The question addressed here is which strain along [100] under uniaxial stress gives Al13Os4 (C2/m) a volume per atom of 15.452 Å³, to within 0.010 Å³. Runs are carried out with PET-OMat-S in UPET. It should be borne in mind that the workflow permits runs at -1.5, -0.75, 0, +0.75 and +1.5 % alone.

Starting at 0 % yields 15.563 Å³. The value so far is too high. Since stretching a crystal usually gives it more volume, the next setting lies on the side this indicates, and -1.5 % gives 15.451 Å³. The result is within tolerance, which concludes the search.